The elastic constant C11 of 9 crystals of space group P-4m2 that contain selenium is calculated one by one with PET-MAD-S 1.6 in UPET 0.3.1 until one comes within 2 GPa of 109 GPa. Values of the volume per atom for all candidates come from earlier calculations and are shown here.

```
candidate   volume per atom (Å³)
GaCuSe2                     21.8
Sr2CdSe2F2                  22.4
Hg4Te3Se                    34.1
Ca2CdSe2F2                  20.0
MgHgSe2                     28.0
ZrSnSe4                     25.7
Ba2CdSe2F2                  25.1
InCuSe2                     24.6
MgCu2Se2                    19.6
```

Since earlier results for crystals of space group P-4m2 that contain selenium show that those with a larger volume per atom mostly have a lower elastic constant C11, the volume per atom of each candidate offered a guide to where its elastic constant C11 would lie. For the first candidate, Ca2CdSe2F2, the calculated elastic constant C11 is 117 GPa. The result is too high. Turning to a larger volume per atom, the next candidate is Sr2CdSe2F2 (22.4 Å³), which gives 106 GPa. According to a straight line through the last two results, a volume per atom of about 21.7 Å³ should meet the target. The closest of the remaining crystals is GaCuSe2, with 21.8 Å³, which gives 109 GPa. This matches the target of 109 GPa, so the search stops with this crystal.